Which of 17 crystals of space group I-4m2 that contain phosphorus has an effective hole mass of 0.120 mₑ, within 0.007 mₑ? We calculate the effective hole mass for one candidate at a time with LDA in CP2K. For each candidate, the band gap is available from previous calculations and is listed below.

```
candidate  band gap (eV)
AlIn2SbP2          0.410
Ga2InAs2P          0.324
Ga3As2P            0.827
Al2BAs2P           0.714
YScP2O8            4.395
Al2GaP3            1.454
AlGa2AsP2          1.350
Al2InAsP2          1.440
AlB2AsP2           0.507
AlGa4P5            1.414
AlIn6P7            0.804
AlGa2SbP2          0.505
Ga2CuPS2           0.369
Al3As2P            1.429
Al5As2P3           1.389
Al2GaAs2P          1.361
Al2TlP3            1.122
```

Among crystals of space group I-4m2 that contain phosphorus, a larger band gap has mostly gone together with a larger effective hole mass in earlier results. This helps us decide which candidate to try.

The first candidate is Al2GaP3, and its effective hole mass comes out as 0.292 mₑ. To bring the result down, we choose Al2TlP3, whose band gap is smaller at 1.122 eV. The calculation gives 0.225 mₑ. The straight line through the last two results meets the target at a band gap of about 0.602 eV, so AlB2AsP2, with 0.507 eV, comes next. It gives 0.282 mₑ. For AlB2AsP2 the result moved the wrong way, against the rule of thumb, which shows that the band gap does not settle everything. The search continues. To bring the result down, we choose Ga2InAs2P, whose band gap is smaller at 0.324 eV. The calculation gives 0.063 mₑ. That is too low, so next comes a crystal with a larger band gap: AlIn2SbP2, whose band gap is 0.410 eV. It gives 0.118 mₑ. So this is the crystal in question, and no further candidates need to be checked.